Matching a required transverse speed of sound within crystals that contain molybdenum

We calculate the transverse speed of sound of 10 crystals that contain molybdenum one by one with PBEsol in the unnamed plane-wave code until one lands within 0.100 km/s of 5.185 km/s.

Earlier calculations supply the volume per atom for every candidate. The table collects these values.

```
candidate,structure,volume per atom (Å³)
Al2W3Mo3,R32,15.034
Zr3Mo2,R-3m,18.969
CoCu2Mo,P4mm,12.038
TaMoC2,P-3m1,10.864
TiMo2CN2,P-6m2,9.811
Ta3MoSi2,Fmm2,15.431
TiCu2Mo,Pmmm,13.396
VMo2N3,R32,9.400
Ta2MoCN2,Amm2,11.174
TaNbMo2,Cmm2,16.356
```

Among crystals that contain molybdenum, those with a larger volume per atom mostly have a lower transverse speed of sound, according to earlier results. We use this to choose the next candidate.

The search begins with CoCu2Mo. Its transverse speed of sound comes out at 2.972 km/s. That is too low, so the next candidate has a smaller volume per atom: VMo2N3, at 9.400 Å³. It gives 5.227 km/s. This crystal meets the target of 5.185 km/s, so the search ends after two runs.